Finding the strain along [110] under uniaxial stress that gives Ta2NbCo9 (P4/mmm) a chosen uniaxial stress

The question is which strain along [110] under uniaxial stress brings the uniaxial stress of Ta2NbCo9 (P4/mmm) to −1.6 GPa within 0.3 GPa. It is answered by runs with SevenNet-0 in SevenNet. Runs are possible only at -1.5, -0.75, +0.75 and +1.5 %.

A first calculation at +0.75 % yields 1.3 GPa.
So far the value is too high. It is known that more stretching needs more tensile stress. This points to −0.75 % as the next setting. The result is −1.4 GPa.
This meets the target of −1.6 GPa. The search took two runs.